Our goal here is a uniaxial stress of -1.503 GPa for Pt (hcp), within 0.300 GPa. We vary the strain along [0001] under uniaxial stress and calculate each setting with MACE-MPA-0 in MACE. The runs are limited to -1.5, -0.75, +0.75 and +1.5 %, and nothing in between.

Running first at +1.5 %, we get 3.248 GPa.

Right now we are too high. Here the physics helps: more stretching needs more tensile stress. That points us to -0.75 %, which gives -1.704 GPa.

This one lands close enough to -1.503 GPa, inside the tolerance, and the search ends.

Reading between the runs, we'd reach exactly -1.503 GPa at about -0.659 %.